# Finding the share of Se replaced by Te that gives HfSe2 (CdI2 type) its desired lattice parameter a

The aim here is to find the share of Se replaced by Te at which HfSe2 (CdI2 type) attains a lattice parameter a of 3.80 Å, to within 0.01 Å. The answer comes from calculations with rVV10, run in the unnamed code. Within this study, a crystal can be computed at 0, 25, 50, 75 and 100 % only.

An initial run is made at 25 %, and it gives 3.85 Å.

Too high, then, though one run cannot tell which way to adjust. A second run at 75 % produces 3.96 Å.

Drawing a straight line through the last two points places the target near 2 %. The run is made at 0 %, the nearest possible setting, and returns 3.79 Å.

That is close enough to the target of 3.80 Å, so the search stops after three runs.